Using SevenNet-l3i5 in SevenNet 0.13.0, we look for the thickness of a film with (11-20) faces that brings the mean nearest-neighbour distance of Al2TeC (R3m) to 2.0799 Å, within 0.0010 Å. We can run calculations at 5.4, 7.2, 9 and 10.8 Å and at no other settings.

Starting at 10.8 Å, the result is 2.0839 Å. The first setting tried sits at the edge of the range, and the result was too high. Only settings on one side are left to try. 7.2 Å comes next and yields 2.0638 Å.

The target lies between the results at 7.2 Å and 10.8 Å, so the next run is at 9 Å, in between. It gives 2.0795 Å. That is close enough to the target of 2.0799 Å, and the search stops after three runs.